**Targeting a given formation energy within crystals of space group P422**

Target: a formation energy of -2.5160 eV/atom within 0.0500 eV/atom, among 14 crystals of space group P422. Each candidate was calculated individually with PBEsol using VASP. The candidates and their known values of mean atomic mass are given in the table below.

```json
[
  {"candidate": "K3NaIn4Te8", "mean atomic mass (u)": 101},
  {"candidate": "HfWTe8", "mean atomic mass (u)": 138},
  {"candidate": "TaNbCl8", "mean atomic mass (u)": 56},
  {"candidate": "In8CoCuPd2", "mean atomic mass (u)": 104},
  {"candidate": "WGeTe8", "mean atomic mass (u)": 128},
  {"candidate": "Nb8GaNi2Si", "mean atomic mass (u)": 80},
  {"candidate": "Na4SrCaV8O24", "mean atomic mass (u)": 27},
  {"candidate": "TiWTe8", "mean atomic mass (u)": 125},
  {"candidate": "Al8CoCu2Rh", "mean atomic mass (u)": 42},
  {"candidate": "Nb8Ni2SiSb", "mean atomic mass (u)": 84},
  {"candidate": "ZrWTe8", "mean atomic mass (u)": 130},
  {"candidate": "In8Co2AgAu", "mean atomic mass (u)": 112},
  {"candidate": "CoNiW8Si2", "mean atomic mass (u)": 137},
  {"candidate": "Al8Cu2PtIr", "mean atomic mass (u)": 61}
]
```

Among crystals of space group P422, a higher mean atomic mass has mostly gone with a higher formation energy in earlier results, and the selection was made accordingly.

1. The search starts with Nb8GaNi2Si, which gives -0.3099 eV/atom.
2. The result is too high. The next candidate, Na4SrCaV8O24, has a lower mean atomic mass (27 u) and gives -2.5169 eV/atom.

This crystal is the one sought, and the search ends after two runs.